For BaCaHf2O6 (Pmm2), the question is what pressure gives a volume per atom of 13.912 Å³, within 0.030 Å³. Runs at different settings were calculated in UPET 0.3.1 with PET-OMat-S+D3(BJ). Calculations can only be carried out at the following settings: 0, 2, 4 and 6 GPa.

A first run is made at 0 GPa, and it gives 14.160 Å³. The current result is too high. From physics it is known that pressure lowers the volume per atom. Following this, the next run used 4 GPa and gave 13.821 Å³. Following a straight line through the last two points, the target should be reached at about 2.9 GPa. At 2 GPa, the closest setting available, the result is 13.985 Å³. No setting gives a result within the tolerance. The settings 2 GPa and 4 GPa are next to each other, and the target of 13.912 Å³ falls between their results. Of the two, 2 GPa comes closest with 13.985 Å³, and a linear interpolation places the target at roughly 2.9 GPa.